### Screening crystals that contain selenium for a target density

Question: which of 11 crystals that contain selenium has a density of 5.07 g/cm³, within 0.07 g/cm³? The density is calculated with r2SCAN in VASP 6.6.1, one candidate at a time.

Already known for all candidates is the mean atomic mass:

```
candidate      structure  mean atomic mass (u)
Mg2ZnCd2Se2S3         Cm                    59
Sr2NiSeO6           I4/m                    41
Zn3Hg5Se4S4           Cm                   103
ZnCu2GeTeSe3          P1                    79
GaCd2AgSe4         I-42m                    90
Pb5Te3Se2           R-3m                   158
GaCuHg2Se3S           P1                   100
Zn3CdTe2Se2           Pm                    90
Cd2TeSe           Pmn2_1                   108
ScSbTe2Se           Imm2                   100
ZnCdHg3Te4Se          Cm                   137
```

Since a higher mean atomic mass has mostly meant a higher density for crystals that contain selenium in earlier results, the next candidate is picked by its mean atomic mass.

First candidate: Zn3Hg5Se4S4, with a density of 6.78 g/cm³.

This is too high. The next candidate should have a lower mean atomic mass. Mg2ZnCd2Se2S3, at 59 u, gives 4.05 g/cm³.

The linear estimate from the last two results is a mean atomic mass of about 75 u. The closest remaining candidate is ZnCu2GeTeSe3, at 79 u: 5.66 g/cm³.

Outcome: none. By the search rule and the results so far, the mean atomic mass should lie between 59 u and 79 u. No remaining candidate has a mean atomic mass in that interval. The nearest value came from ZnCu2GeTeSe3 (5.66 g/cm³).